Which of 12 sheets that contain chromium has an energy above the bulk of 0.439 J/m², within 0.009 J/m²? To find out, I calculated the energy above the bulk with rev-vdW-DF2 in VASP for one candidate after another.

Each candidate's mean nearest-neighbour distance is known from earlier calculations and is given in the following table.

```
candidate,form,mean nearest-neighbour distance (Å)
HfCrTe2S2,single layer,2.53
CrGeTe3,2 layers,2.61
CrCuTe2,single layer,2.64
Cr2Br3Cl3,single layer,2.41
CrPCl,single layer,2.35
CrAsSe4,2 layers,2.48
VCrCl6,single layer,2.35
CrBr3,single layer,2.50
Cr2TeSe,single layer,2.47
Cr3CoS4Br4,single layer,2.37
NbCrSe2S2,2 layers,2.43
Cr2Cl3F3,2 layers,2.10
```

For sheets that contain chromium, the earlier data suggest a pattern: the mean nearest-neighbour distance and the energy above the bulk mostly rise together. So when I needed a higher energy above the bulk, I looked at candidates with a larger mean nearest-neighbour distance.

I started with Cr3CoS4Br4, whose energy above the bulk came out as 0.260 J/m². The result was below the target, so the next run was CrCuTe2, with its larger mean nearest-neighbour distance of 2.64 Å. It gave 0.441 J/m². Since this result is within the tolerance, I stopped here. This is the crystal the search was for.